# Target minimum direct gap within crystals of four elements

The question is which of 8 crystals of four elements has a minimum direct gap of 0.697 eV, within 0.030 eV. The minimum direct gap is calculated for one candidate at a time with optB86b-vdW in VASP 6.6.1. Relaxation of the structures was done separately, with rev-vdW-DF2. The following table lists each candidate with its mean atomic mass.

| candidate | structure | mean atomic mass (u) |
|---|---|---|
| AlB3As2N2 | Pmm2 | 29.66 |
| YInGe2Te5 | P3m1 | 109.67 |
| GeBi2Te2S2 | R3m | 115.70 |
| GeSnSb4Te8 | P2/m | 121.37 |
| GeBi3SbTe7 | P3m1 | 142.88 |
| InGe2BiTe5 | P3m1 | 123.01 |
| GaB3As2N2 | Pmm2 | 35.00 |
| GeBiSbTe4 | C2/m | 130.54 |

Earlier results for crystals of four elements show a trend. Those with a higher mean atomic mass mostly have a smaller minimum direct gap. This guides the choice of candidate.

First, AlB3As2N2 is calculated. It gives 0.994 eV. The target is lower. Hence GaB3As2N2 is tried, whose mean atomic mass is higher at 35.00 u. Its value is 1.033 eV. The step to GaB3As2N2 went the wrong way. The rule of thumb does not always hold. The mean atomic mass is one factor among others. Since the result is above the target, a crystal with a higher mean atomic mass is chosen next. This is GeBi2Te2S2, whose mean atomic mass is 115.70 u, and its result is 0.200 eV. The result falls short. Next comes YInGe2Te5, with a lower mean atomic mass of 109.67 u. The calculation gives 0.694 eV. The crystal matches the target within the tolerance. No further candidates are needed.